Suppose we want a crystal with an ionisation energy of 5.897 eV, give or take 0.080 eV, among 10 films with (11-20) faces. We calculate the ionisation energy of the candidates one by one with HSE06@PBE, using GPAW 26.7.0. Before these calculations, the structures had been relaxed with another method, r2SCAN. We begin with what earlier calculations tell us: the band gap of every candidate, shown in the table below.

```
candidate,crystal structure,film,band gap (eV)
KClO3(11-20),R3m,11.4 Å,6.7
NaBiS2(11-20),R-3m,4.1 Å,3.1
KYS2(11-20),R-3m,6.1 Å,3.0
GaAlP2(11-20),P3m1,9.6 Å,2.4
SrZn2N2(11-20),P-3m1,3.6 Å,1.4
ZnS(11-20),wurtzite,7.7 Å,3.9
Li2HCl(11-20),R-3m,15.0 Å,4.7
CsLuS2(11-20),R-3m,7.9 Å,3.4
InP(11-20),wurtzite,6.3 Å,1.9
MgCdS2(11-20),P3m1,10.2 Å,3.3
```

To choose among the candidates, we relied on a trend seen in earlier results for films with (11-20) faces: a larger band gap mostly goes with a higher ionisation energy. We begin the search with KClO3(11-20) and obtain an ionisation energy of 7.524 eV. The result is above the target. Following the rule of thumb, we turn to a smaller band gap and try ZnS(11-20) (3.9 eV), which gives 7.022 eV. That lies above the target, so we move to GaAlP2(11-20), which has a smaller band gap of 2.4 eV. The calculation gives 6.074 eV. Drawing a straight line through the last two results, we expect the target near a band gap of 2.1 eV. The closest remaining candidate is InP(11-20) (1.9 eV), which yields 5.879 eV. This crystal fulfils the target of 5.897 eV. It is the one we were looking for, found after four runs.